## Finding the biaxial strain in the (001) plane that sets the density of PtRu (P4/mmm)

We look for the biaxial strain in the (001) plane at which PtRu (P4/mmm) has a density of 17.310 g/cm³. A deviation of up to 0.030 g/cm³ is accepted. Each run is an r2SCAN calculation with GPAW 26.7.0. Runs can be done at -1.6, -0.8, 0, +0.8 and +1.6 % and nowhere else. Any answer has to come from one of these settings.

Starting point: 0 %. This gives 17.038 g/cm³.

The search stands at a value that is too low. It is known that stretching a crystal usually lowers its density. Following that, the next setting is −1.6 %. It gives 17.294 g/cm³.

That is close enough to 17.310 g/cm³. We stop after two runs.